Here we search 14 crystals of space group P4/mmm for one whose density comes to 6.33 g/cm³ within 0.10 g/cm³. Calculations with PW91 in SIESTA are run for one candidate at a time. Here are the candidates with their mean atomic mass, which is known in advance.

```
candidate  mean atomic mass (u)
Sc2PCl3                   37.87
Ba2TiSnO6                 53.72
BaTi2PbO6                 53.63
HgCdTe2                  142.05
Sr2TiPbO6                 52.63
Ba2HfPbO6                 75.63
Sr2ZrTiO6                 41.03
SrCaSn2O6                 46.11
Ba2ZrPbO6                 66.91
Sr2TaBiO6                 66.12
BaTiAl2O6                 33.52
NbRu6Mo                   99.41
BaAl2PbO6                 49.45
NaLaTi2O6                 35.36
```

To choose among the candidates, we relied on a trend seen in earlier results for crystals of space group P4/mmm: a higher mean atomic mass mostly goes with a higher density. The calculation for NaLaTi2O6, the first candidate, gives 4.91 g/cm³. We need to bring the value up, so the next crystal should have a higher mean atomic mass. We pick Ba2TiSnO6 (53.72 u) and get 6.40 g/cm³. This crystal is therefore the one we set out to find, with 6.33 g/cm³ as the target, and no further candidates needed checking.